The question was which of 8 crystals that contain molybdenum has an elastic constant C44 of 10.2 GPa, within 0.3 GPa. The elastic constant C44 was calculated with SevenNet-l3i5+D3(BJ) in SevenNet, for one candidate at a time.

Listed below is the mean nearest-neighbour distance of each candidate, taken from earlier calculations.

```
candidate  structure  mean nearest-neighbour distance (Å)
W2Mo2SeS7       P3m1                               2.4176
Mo4SeS7         P3m1                               2.4143
MoS2        P6_3/mmc                               2.4031
Rb3Mo2Cl9   P6_3/mmc                               2.6483
Nb2Mo2O11       R-3m                               1.8307
MoTeSe         P-6m2                               2.6267
WMoSe2S2       P-6m2                               2.4734
MoS2             R3m                               2.4039
```

Earlier results for crystals that contain molybdenum show that those with a larger mean nearest-neighbour distance mostly have a lower elastic constant C44, and this was used to guide the choice of candidates.

1. The search was started with Mo4SeS7, which gave 8.2 GPa.
2. Too low, so the search moved to a smaller mean nearest-neighbour distance, choosing MoS2 (P6_3/mmc) at 2.4031 Å. It gave 10.0 GPa.

The target is met by MoS2 (P6_3/mmc), which gave 10.0 GPa. The search took two runs.